# Mean nearest-neighbour distance of TaW2MoS8 (Pmm2) as a function of shear strain between [100] and [001]

We look for the shear strain between [100] and [001] at which TaW2MoS8 (Pmm2) has a mean nearest-neighbour distance of 2.410 Å. A deviation of up to 0.001 Å is accepted. Each run is an r2SCAN+D3(BJ) calculation with VASP 6.6.1. Runs can be done at 0, +2.25, +4.5 and +6.75 % and nowhere else. Any answer has to come from one of these settings.

At +6.75 %, the first calculation gives 2.391 Å. Run one sat at the edge of the available settings. The value it gave was too low. So the search can only move one way from here. Next up is +2.25 %, which gives 2.405 Å. From a linear estimate, the target lies at about +0.6 %. We pick 0 %, the nearest available setting, and get 2.410 Å. That is within the tolerance of the target. The search ends here.